Adjustment of share of Mo replaced by W to set the density of states near the Fermi level of Mo2SiC (P-6m2)

The aim was to find the share of Mo replaced by W at which the density of states near the Fermi level of Mo2SiC (P-6m2) reached 0.399 states/eV per atom, within 0.005 states/eV per atom. This was answered with PBEsol calculations in GPAW 26.7.0. No runs were possible between or beyond the listed settings, which were 0, 33.3, 50, 83.3 and 100 %.

The search began at 100 %, which gave 0.385 states/eV per atom. With the first run already at the end of the available settings and its result too low, only one side was left to search. The run at 83.3 % followed and gave 0.402 states/eV per atom.

The value lay within the tolerance, which ended the search. Interpolating between the runs gave about 86.2 % for exactly 0.399 states/eV per atom.